## Finding the biaxial strain in the (11-20) plane that gives ZnCd2Se3 (P3m1) a target minimum direct gap

We ask at which biaxial strain in the (11-20) plane the minimum direct gap of ZnCd2Se3 (P3m1) reaches 0.475 eV, within 0.007 eV. We answer this with PBEsol calculations in Quantum ESPRESSO. Calculations are available only at -1.5, -0.75, 0, +0.75 and +1.5 %.

At 0 %, the first calculation yields 0.541 eV. The first value is too high. To learn which way to move, we run at −1.5 %. This gives 0.550 eV. The previous step increased the distance to the target. We therefore try +1.5 % on the other side. The result is 0.405 eV. The target lies between the results at 0 % and +1.5 %, so the next run is at +0.75 %, between the two. It gives 0.474 eV. The target, 0.475 eV, is thus met within the tolerance. In total the search took four runs.